**Required biaxial strain in the (10-10) plane for a given volume per atom of Ta2NbN3 (P-6)**

I want to know at what biaxial strain in the (10-10) plane the volume per atom of Ta2NbN3 (P-6) comes to 11.247 Å³, within 0.010 Å³, and I determine this from PBEsol calculations run in VASP 6.6.1. My runs are limited to -1, -0.5, 0, +0.5 and +1 %.

A first calculation at -1 % yields 11.108 Å³. It is known that stretching a crystal usually gives it more volume. The value I have is too low, so I stepped to -0.5 % on the appropriate side and obtained 11.178 Å³. The straight line through the last two results meets the target at about -0.01 %. At 0 %, the closest setting, the result is 11.249 Å³. The result is within tolerance of the target, so no further runs are needed. Total: three runs.